Tuning the shortest interatomic distance of KZnF3 (cubic perovskite) by biaxial strain in the plane normal to [001]

This memo records a search for the biaxial strain in the plane normal to [001] at which KZnF3 (cubic perovskite) reaches a shortest interatomic distance of 2.026 Å, give or take 0.002 Å. All runs use PBE in the unnamed code. Runs are available only at 0, +0.6, +1.2, +1.8, +2.4 and +3 %.

My first setting was 0 %, which gives 2.064 Å. The first run was at the end of the setting range, and its value was too high. With only one direction left, I moved to +0.6 %, which gave 2.054 Å. A linear estimate from the last two points puts the target near +2.28 %. I ran the closest setting, +2.4 %, and got 2.027 Å. This value is acceptable, and I stopped the search.